We wish to determine the biaxial strain in the (001) plane that brings the volume per atom of AlCuAgPt (Pmmm) to 14.35 Å³, to within 0.02 Å³. The calculations are made in VASP 6.6.1 with PBEsol. The calculations can be carried out only at the following settings: -1.6, -0.8, 0, +0.8 and +1.6 %.

Our starting point is -0.8 %, which gives 14.09 Å³.

Our result is too low, and we use what is known to decide the next step. As stretching a crystal usually gives it more volume, the appropriate setting is 0 %. With it we obtain 14.18 Å³.

Assuming a straight line through the two most recent points, we expect the target at about +1.51 %. The run at +1.6 %, the nearest available setting, gives 14.34 Å³.

Since this value is close enough to the target of 14.35 Å³, the search is complete. It took three runs.